The question addressed here is at which biaxial strain in the (10-10) plane the volume per atom of Al2PN (P3m1) comes to 15.115 Å³ within 0.040 Å³. Calculations with SCAN in VASP provide the answer. Calculations are available only at the settings -1.2, 0, +1.2 and +2.4 %.

At -1.2 %, the initial run gives 14.641 Å³. It is known that stretching a crystal usually gives it more volume. As the result so far is too low, the search moves to 0 %, where the value is 14.878 Å³. By a linear estimate through the last two points, the target lies at about +1.2 %. The next run therefore uses +1.2 % and gives 15.129 Å³. With the result inside the tolerance, the search is complete after three runs.